Selection among crystals that contain tin by mean nearest-neighbour distance

One of 9 crystals that contain tin is to be identified whose mean nearest-neighbour distance comes to 2.8409 Å, within 0.0300 Å. The candidates are calculated in turn with PBEsol in the unnamed plane-wave code.

For all candidates the mean atomic mass is available in advance. It is listed below.

| candidate | structure | mean atomic mass (u) |
|---|---|---|
| Ge5SnTe6 | Pm | 104 |
| Ge2SnPbAs2P2 | Cm | 85 |
| InAu2Sn | P3m1 | 157 |
| Si4SnC5 | I-4 | 29 |
| Mg4SiSn3N8 | P3m1 | 37 |
| Zn2Sn2As3P | C2 | 78 |
| GeSn3O8 | Immm | 46 |
| ZrSnS3 | R3m | 61 |
| Si12Ge3Sn | Cm | 42 |

For crystals that contain tin, previous calculations indicate that the mean nearest-neighbour distance is mostly larger where the mean atomic mass is higher. The candidates are selected on this basis.

For ZrSnS3, the first candidate, the calculation gives 2.5030 Å. The value lies below the target. Choosing a higher mean atomic mass, the next candidate is Ge5SnTe6 at 104 u, giving 2.8386 Å. This is the crystal that was looked for, and the search stops here.